Target: a maximum atomic spin moment of 1.0 μB ± 0.1 μB, among 15 crystals that contain nickel. Each maximum atomic spin moment is calculated individually with r2SCAN in VASP. The geometries used here were relaxed with PBEsol in a separate step. The density of states near the Fermi level of each candidate is known from earlier calculations:

```
candidate     structure  DOS within 0.2 eV of the Fermi level (states/eV per atom)
FeNi               C2/m                                                        0.7
Ni3Pd             Fm-3m                                                        1.0
MnAlCoNi           P4mm                                                        0.3
NiPd               Pmmn                                                        1.2
CoNiPt             Imm2                                                        0.8
CoNi2PtB2          Fmm2                                                        0.6
FeNi2Pt            R-3m                                                        1.0
Ni3Au        Cu3Au type                                                        1.4
MnFeCoNi           P2/m                                                        0.8
Fe2Ni5Pt           Cmmm                                                        0.6
MnCo2Ni5           Cmmm                                                        0.8
CoNiGe             P3m1                                                        0.5
FeNi2Pd2Pt           C2                                                        0.8
Ti2Ta2Co5Ni        P4mm                                                        0.8
NiIr               P3m1                                                        1.2
```

The choice of candidate follows a trend seen in earlier results for crystals that contain nickel: a higher density of states near the Fermi level mostly comes with a smaller maximum atomic spin moment. Starting with FeNi, we obtain a maximum atomic spin moment of 2.9 μB. Above the target, so the search turns to a higher density of states near the Fermi level. NiPd, at 1.2 states/eV per atom, yields 0.9 μB. This crystal matches the target of 1.0 μB, and the search ends after two runs.